**Finding the pressure at which TiTa5Ru6 (P2/m) reaches a target lattice parameter b**

The aim is to find the pressure at which TiTa5Ru6 (P2/m) has a lattice parameter b of 4.3674 Å, within 0.0040 Å. Each run is a PBE calculation in VASP. No settings other than 0, 3, 6 and 12 GPa can be run.

The search begins at 6 GPa, which gives 4.3396 Å.
The search moves to 3 GPa, because the value is too low and pressure usually shortens the lattice parameters. At 3 GPa the result is 4.3571 Å.
From the last two runs, a linear estimate gives roughly 1.2 GPa. The closest setting that can be used is 0 GPa. It yields 4.3757 Å.
No setting meets the tolerance. 0 GPa and 3 GPa are neighbours and bracket the target of 4.3674 Å, but neither result is close enough. The closest is 0 GPa, with 4.3757 Å. Linear interpolation between the two reaches 4.3674 Å at about 1.3 GPa.

The following table gives all runs in the order in which they were carried out.

| pressure (GPa) | b (Å) |
|---|---|
| 6 | 4.3396 |
| 3 | 4.3571 |
| 0 | 4.3757 |